## Selecting a crystal from films that contain tin by its electron affinity

Which of 11 films that contain tin has an electron affinity of 5.000 eV, within 0.060 eV? To answer this, the electron affinity was calculated one candidate at a time using PBEsol in VASP 6.6.1.

The mean nearest-neighbour distance of each candidate is already known from earlier calculations and is listed in the table below.

```
candidate          crystal structure    film  mean nearest-neighbour distance (Å)
TiSnSe4(110)                    Imma   7.8 Å                                 2.51
GeSnO4(100)                   Pmn2_1   7.7 Å                                 1.90
PtSnS(001)                     P2_13   6.1 Å                                 2.39
Si2SnN4(010)                  P2_1/m   6.1 Å                                 1.72
Sn2SbBr(11-20)                 P-6m2   4.3 Å                                 2.91
CdSnAs2(110)                   I-42d   4.3 Å                                 2.56
SnPb4Se3S2(11-20)               R-3m   8.5 Å                                 2.75
In2SiSnO7(010)                    Cm  13.3 Å                                 1.84
SnSe2(110)                     I-42d   8.2 Å                                 2.48
HfSnO4(010)                   P2_1/m   6.9 Å                                 1.99
MgSnN2(11-20)                   P3m1   3.4 Å                                 1.96
```

The choice of candidates was guided by earlier results for films that contain tin, which show that those with a larger mean nearest-neighbour distance mostly have a smaller electron affinity. The first calculation was done for SnSe2(110), and the result is 4.813 eV. This is too low, so the next candidate should have a smaller mean nearest-neighbour distance: PtSnS(001), with a mean nearest-neighbour distance of 2.39 Å, which gives 4.627 eV. Contrary to the rule of thumb, the result for PtSnS(001) went away from the target, showing that the mean nearest-neighbour distance is not all that counts, and so the search carries on. Since the result is too low, I chose a crystal with a smaller mean nearest-neighbour distance next, namely MgSnN2(11-20) (1.96 Å), and it gives 4.319 eV. Against the rule of thumb, MgSnN2(11-20) moved the result further from the target, which shows that the mean nearest-neighbour distance alone does not decide the outcome, and the search goes on. Because the last result is too low, Si2SnN4(010) was taken next, as its mean nearest-neighbour distance of 1.72 Å is smaller, and the calculation gives 5.191 eV. From a linear estimate based on the last two results, the target lies at a mean nearest-neighbour distance of about 1.77 Å. I therefore chose In2SiSnO7(010), the nearest remaining candidate with 1.84 Å, which gives 4.996 eV. This is close enough to the target of 5.000 eV, so this crystal is the one that was sought, found after five runs.